Tuning the mean nearest-neighbour distance of SrC2 (I4/mmm) by strain along [001] under uniaxial stress

The aim is to find the strain along [001] under uniaxial stress that brings the mean nearest-neighbour distance of SrC2 (I4/mmm) to 1.8001 Å, to within 0.0020 Å. Calculations use PBE in GPAW 26.7.0. Only the settings 0, +1, +2 and +3 % are available for runs.

The first run, at 0 %, gives 1.7653 Å.

The value so far is too low. Since stretching a crystal usually moves its atoms apart, the next run uses +2 %, which gives 1.7889 Å.

Linearly, the last two runs point to about +2.9 %. Running at +3 %, the nearest available, yields 1.8006 Å.

Since this falls within the tolerance, no further run is needed.